This memo sets out a search for the biaxial strain in the (010) plane giving Sc2AlIn3N6 (P1) a minimum direct gap of 1.695 eV within 0.004 eV, using LDA calculations in CP2K 2026.2. The crystal structures were relaxed beforehand with PBE. Only the settings -1.5, -0.75, 0, +0.75 and +1.5 % are available for calculation.

A first calculation at 0 % yields 1.667 eV.

The result falls short of the target, but one run cannot show the trend. A second run at +1.5 % gives 1.591 eV.

Drawing a straight line through the two most recent results puts the target near −0.55 %. At −0.75 %, the closest available setting, the result is 1.687 eV.

The last step went the right way but not far enough, so the next run was at −1.5 %. It gives 1.697 eV.

The result is within tolerance of the target of 1.695 eV, and the search closes here.

Interpolated between runs, the setting for exactly 1.695 eV is approximately −1.350 %.